Share of Cu replaced by Li and the formation energy of VCu3S4 (P-43m)

The target was a formation energy of -1.08 eV/atom, within 0.02 eV/atom, for VCu3S4 (P-43m), to be reached by choosing the share of Cu replaced by Li. The calculations were done with PBEsol in GPAW 26.7.0. Runs were possible only at 0, 33.3, 66.7 and 100 %.

The first run, at 33.3 %, gave -0.78 eV/atom.

The result lay above the target, and a second point was needed to find the direction. At 0 % the value was -0.63 eV/atom.

From the last two runs, a linear estimate placed the target near 100 %. The closest setting that could be used was 100 %, where the value was -1.08 eV/atom.

Since this lay within the tolerance, the search was complete.